Which of 8 crystals of space group P2/m has a formation energy of 0.44 eV/atom, within 0.05 eV/atom? The formation energy is calculated for one candidate at a time with PBEsol in the unnamed plane-wave code. The mean atomic mass is known for all candidates and is given below.

| candidate | mean atomic mass (u) |
|---|---|
| MnFe5 | 56 |
| TaNbMo2 | 116 |
| TiNb3O8 | 38 |
| Co3Ni4Pd | 65 |
| HfTiMo2N4 | 59 |
| LaVMo2 | 95 |
| ZrVMo2 | 84 |
| ScVMo2 | 72 |

To decide which candidate to try, we use what is known about crystals of space group P2/m. Earlier results show that those with a higher mean atomic mass mostly have a higher formation energy.

Candidate 1 is MnFe5, with a calculated formation energy of 0.03 eV/atom. The value is short of the target, so a crystal with a higher mean atomic mass comes next. For Co3Ni4Pd, with 65 u, the result is 0.03 eV/atom. The result is below the target. The next choice is a crystal with a higher mean atomic mass: ScVMo2, at 72 u. It gives 0.12 eV/atom. Linear estimate from the last two results: mean atomic mass about 97 u. The nearest remaining candidate, LaVMo2 at 95 u, gives 0.46 eV/atom. This result is within the tolerance, so this is the crystal being sought.